Finding the biaxial strain in the (001) plane that gives Pd2Si (antifluorite) the minimum optical phonon frequency we want

The question here is simple: which biaxial strain in the (001) plane gives Pd2Si (antifluorite) a minimum optical phonon frequency of 177.89 cm⁻¹, to within 0.60 cm⁻¹? We answer it step by step with PBE calculations in VASP 6.6.1. Runs are possible at 0, +0.5, +1 and +1.5 %, and at no other settings in between or beyond these.

The first run, at 0 %, gives 181.01 cm⁻¹. Our first run sat at one end of the range of settings, and the value it gave was too high. The only way forward is towards the other end, so we try +0.5 % next and obtain 177.56 cm⁻¹. That falls within the tolerance, and the search is complete. Interpolating between the runs we have made, exactly 177.89 cm⁻¹ corresponds to about +0.452 %.